Locating a crystal with a set minimum direct gap among crystals that contain sulfur

Calculations with HSE03 in VASP 6.6.1 are made for one candidate at a time to find which of 12 crystals that contain sulfur has a minimum direct gap of 0.56 eV to within 0.09 eV. The crystal structures were relaxed with PBE beforehand. Candidates and their known mean atomic masses:

| candidate | mean atomic mass (u) |
|---|---|
| K3PSe2S2 (Fmm2) | 46 |
| TiPbSO2 (Amm2) | 64 |
| Mg2Cd2SeS3 (Cmmm) | 56 |
| Cd3TeS2 (I-4m2) | 88 |
| In2CuAgS4 (I-4) | 66 |
| GePb3S4 (P4/mmm) | 103 |
| Mg2SeS (P3m1) | 40 |
| LaAgSO (I-4m2) | 74 |
| Mg3TeSeS (P3m1) | 52 |
| Au4SeS (Amm2) | 150 |
| SnPb2TeS2 (P3m1) | 121 |
| Hf4SeS7 (R3m) | 85 |

Earlier results for crystals that contain sulfur show that those with a higher mean atomic mass mostly have a smaller minimum direct gap. This guides the choice of candidates. TiPbSO2 is calculated first and gives 1.98 eV. This is too high, so a crystal with a higher mean atomic mass is next: GePb3S4, with 103 u. It gives 0.57 eV. That matches the target of 0.56 eV, so this crystal is the one sought. The search is complete after two runs.